For YCd4SbO4 (P4/mmm) I look for the share of O replaced by S that brings the lattice parameter a to 5.41 Å, give or take 0.04 Å, using MACE-MPA-0 in MACE. My calculations are restricted to 0, 25, 50 and 100 %, so the answer has to come from those runs.

First run at 0 %: 4.70 Å. The first run already sat at an end of the available settings and gave a value that is too low. Only one direction is left to try. I took 25 %, which gives 4.83 Å. The value moved toward the target without reaching it, so I continue to 100 % and get 5.40 Å. That is inside the tolerance, and I need no further runs.